**Determination of the strain along [11-20] under uniaxial stress that sets the uniaxial stress of In2AuPtGe2 (R-3m)**

At which strain along [11-20] under uniaxial stress does the uniaxial stress of In2AuPtGe2 (R-3m) come to 0.300 GPa, to within 0.050 GPa? Calculations with SevenNet-l3i5 in SevenNet 0.13.0 are used to find out. Calculations are available only at the following settings: -1.6, -0.8, +0.8 and +1.6 %.

The first run, at -1.6 %, gives -0.529 GPa.

Given that the present value is too low and that more stretching needs more tensile stress, the appropriate next setting is +0.8 %. It gives 0.267 GPa. This is within the tolerance, and the search ends.